At which pressure does the volume per atom of CdTe (zinc blende) reach 30.7 Å³, within 0.4 Å³? We answer this with PBEsol calculations in the unnamed plane-wave code. The available settings are -2, -1, 0, 0.3, 0.7, 1.5, 3, 5, 7.5 and 10 GPa. Runs at any other setting are not possible.

We start at 0 GPa. The result is 34.2 Å³.

With the value too high, and knowing that pressure lowers the volume per atom, we choose 0.3 GPa. This run gives 33.9 Å³.

Fit a straight line to the last two points. It predicts the target at about 3.50 GPa. So we try 3 GPa, which gives 32.1 Å³.

The linear estimate from the last two runs is about 5.10 GPa. The closest setting we can use is 5 GPa. There the result is 31.0 Å³.

It is within the tolerance. So four runs were enough to reach the target.